Goal for In2Co (Fddd): find the strain along [001] under uniaxial stress at which its density reaches 9.16 g/cm³, within 0.01 g/cm³. We calculate this with HISS in the unnamed plane-wave code. The available settings are limited to -1.5, -0.75, 0, +0.75 and +1.5 %, and the answer must be sought among these.

Starting point 0 %, result 9.09 g/cm³. The value so far is too low. Since stretching a crystal usually lowers its density, the next run uses -1.5 %, which gives 9.16 g/cm³. That is within the tolerance, so the search stops here after two runs.